## Locating a wanted maximum zone-centre phonon frequency without LO shift among crystals with the rock-salt structure

For 10 crystals with the rock-salt structure I look for a maximum zone-centre phonon frequency without LO shift of 98.4 cm⁻¹, allowing 10.0 cm⁻¹. The maximum zone-centre phonon frequency without LO shift is calculated in GPAW 26.7.0 with r2SCAN, one candidate after another.

I list the volume per atom of each candidate as found in earlier calculations.

```
candidate  volume per atom (Å³)
TaSi                     16.938
GeC                      10.264
HgTe                     28.342
SrS                      27.612
AgCl                     21.308
CsBr                     49.046
GaAs                     18.941
NbP                      16.265
ZrC                      13.038
BaTe                     44.320
```

For crystals with the rock-salt structure, earlier results show that a lower maximum zone-centre phonon frequency without LO shift mostly comes with a larger volume per atom. This guides my choice among the candidates. I start with AgCl and obtain 121.4 cm⁻¹. Too high. I therefore pick SrS, whose volume per atom is larger at 27.612 Å³, and obtain 186.7 cm⁻¹. This goes against the rule: SrS lies further from the target than before. So volume per atom alone does not settle the matter, and I continue. To bring the value down I take BaTe, whose volume per atom of 44.320 Å³ is larger. It yields 93.6 cm⁻¹. This is the crystal I was looking for.